Search over biaxial strain in the (0001) plane for a set strain normal to the plane of Ti3Bi (P6_3/mmc)

The question is which biaxial strain in the (0001) plane brings the strain normal to the plane of Ti3Bi (P6_3/mmc) to −0.702 %, within 0.200 %. Calculations with PBE in Quantum ESPRESSO answer it. The available settings are -2, -1, +1 and +2 %. No others can be run.

Starting at −1 % yields 0.823 %. So far the result is too high. Since a crystal that is stretched in a plane usually gets thinner across it, the next setting is +2 %. It gave −1.682 %. Fitting a straight line to the last two points puts the target at about +0.8 %. The run at +1 %, the nearest option, gives −0.831 %. The result lies within the tolerance. No further runs are needed.